Among 11 films with (10-10) faces, the aim was to find one whose surface energy is 2.4 J/m², give or take 0.1 J/m². Each candidate was calculated in turn with PET-OMat-S, using UPET. Earlier calculations already give us the mean nearest-neighbour distance for every candidate, listed here:

| candidate | crystal structure | film | mean nearest-neighbour distance (Å) |
|---|---|---|---|
| CrGeTe2(10-10) | P-3m1 | 7.2 Å | 2.789 |
| AlN(10-10) | wurtzite | 16.2 Å | 1.866 |
| Cu5W(10-10) | P6_322 | 3.9 Å | 2.464 |
| Ta5NbN6(10-10) | P-62m | 4.5 Å | 1.996 |
| CoPt(10-10) | R-3m | 5.5 Å | 2.501 |
| Pt2Si(10-10) | P-62m | 11.2 Å | 2.425 |
| ZrTi2N3(10-10) | P-3m1 | 8.0 Å | 2.034 |
| NbN(10-10) | NiAs type | 5.1 Å | 2.134 |
| Hf2NbN3(10-10) | P-3m1 | 8.3 Å | 2.124 |
| ScAgGe(10-10) | P-62m | 3.9 Å | 2.687 |
| Ti2Ga(10-10) | P6_3/mmc | 15.5 Å | 2.634 |

Within films with (10-10) faces, earlier results point to a lower surface energy for those with a larger mean nearest-neighbour distance in most cases, so I used that as a guide.

For ScAgGe(10-10), the first candidate, the surface energy came out as 1.2 J/m². Since the result is below the target, I picked NbN(10-10), whose mean nearest-neighbour distance is smaller, at 2.134 Å. It came out at 1.6 J/m². Too low, so I moved to a crystal with a smaller mean nearest-neighbour distance, namely Ta5NbN6(10-10) (1.996 Å), which gave 2.8 J/m². Fitting a straight line to the last two results gives a mean nearest-neighbour distance of 2.042 Å or so for the target. Among the rest, ZrTi2N3(10-10) is closest at 2.034 Å, and its value came to 2.4 J/m². So this is the crystal in question, and the search ended after four runs.